Target: density of MoTe2 (P6_3/mmc) at 8.169 g/cm³ ± 0.020 g/cm³. Variable: biaxial strain in the (0001) plane. Method LDA, program Quantum ESPRESSO. Runs are available only at -2, -1, 0, +1 and +2 %.

Initial setting 0 %, result 8.044 g/cm³. Value so far is too low. Since stretching a crystal usually lowers its density, the next setting is -1 %, which gives 8.166 g/cm³. That meets the tolerance. No further runs needed.